# Finding the strain along [100] under uniaxial stress that gives TiTa (Cmmm) its target Fermi velocity

At which strain along [100] under uniaxial stress does the Fermi velocity of TiTa (Cmmm) hit 3.763 ×10⁵ m/s, within 0.005 ×10⁵ m/s? We find out by running PBEsol calculations in the unnamed plane-wave code. We can run the calculations at -2.4, -1.6, -0.8 and 0 % and at no other settings.

Our first run is at 0 %. It comes out at 3.696 ×10⁵ m/s. Too low at the very first setting, which was already at the edge of the range. So the search can only continue on one side, and −0.8 % is the next stop. It returns 3.728 ×10⁵ m/s.

A straight line through the last two runs reaches the target at about −1.67 %. The nearest available setting is −1.6 %, which gives 3.760 ×10⁵ m/s. Close enough to the target of 3.763 ×10⁵ m/s, so we are done after three runs.